We determine the biaxial strain in the (001) plane at which the density of Ba2SrHfTi2O9 (Cmmm) reaches 6.61 g/cm³, within 0.02 g/cm³, using MACE-MPA-0 calculations in MACE. Calculations are available only at -2, -1, 0, +1 and +2 %.

At 0 %, the first calculation yields 6.43 g/cm³. The value so far is too low. Since stretching a crystal usually lowers its density, the next run used -2 %, which gave 6.60 g/cm³. With this, the search for 6.61 g/cm³ is complete after two runs.